## Picking one of the crystals that contain rhodium by its mean nearest-neighbour distance

Goal: find which of 13 crystals that contain rhodium has a mean nearest-neighbour distance of 2.6826 Å, within 0.0100 Å. We calculate the mean nearest-neighbour distance one candidate at a time with SevenNet-0 in SevenNet.

The table below gives the mean atomic mass, known in advance, for each candidate.

```
candidate	structure	mean atomic mass (u)
MnRh2Ge	Heusler	83
Cu2Rh	I4/mmm	77
Al3Co2Rh	P-3m1	50
CoRh	C2/m	81
CoRh	P-3m1	81
RhRu5	P-6m2	101
AlRhRu	Pmmm	77
RhRu9	P-6m2	101
RhW	WC type	143
CaRh2P2	I4/mmm	62
AlCuRh	Pmmm	64
Al9Rh2	P2_1/c	41
TiNbRhMo	F-43m	85
```

For crystals that contain rhodium, earlier results link a higher mean atomic mass to a larger mean nearest-neighbour distance in most cases. That guides which candidate comes next.

First candidate: Cu2Rh. Its mean nearest-neighbour distance comes out at 2.5768 Å. Below target, so a higher mean atomic mass is next: RhRu9 (101 u) gives 2.6747 Å. That settles it. This crystal is the one sought, found after two runs.